Take 14 crystals that contain indium. We look for an effective hole mass of 2.15 mₑ, with a tolerance of 0.08 mₑ. We calculate one crystal after another with r2SCAN in GPAW 26.7.0. The table below lists the minimum direct gap for each candidate. These values come from earlier calculations.

```
candidate	structure	minimum direct gap (eV)
ScInBi2O6	R3	3.624
AlGaIn2Sb4	P-4m2	0.498
Ga5In2As7	Cm	0.551
YIn4N5	I4/m	1.227
AlGa4InSb6	Cm	0.328
Al8In2Sb5P5	Cm	0.770
AlInO3	R-3	3.535
In7As2P5	C2	0.733
AlIn2As2P	I-4m2	1.113
Ga5InAs6	P3m1	0.474
Sc3Al2InN6	C2	2.167
SrIn2Se4	Cccm	2.299
Al2In3As3P2	Cm	1.341
Al2Ga2InAs5	Cm	1.306
```

We can lean on earlier results for crystals that contain indium. In those, the effective hole mass is mostly larger where the minimum direct gap is larger. So we pick candidates with that in mind.

The first candidate is AlGa4InSb6. Its effective hole mass comes out at 0.07 mₑ.

The result is too low, so the next minimum direct gap should be larger. SrIn2Se4 has 2.299 eV. It gives 0.71 mₑ.

Too low. We move to ScInBi2O6, whose minimum direct gap is larger at 3.624 eV. That gives 3.21 mₑ.

Too high. We move to AlInO3, whose minimum direct gap is smaller at 3.535 eV. That gives 2.20 mₑ.

That result falls inside the tolerance. The search ends here with this crystal, after four runs.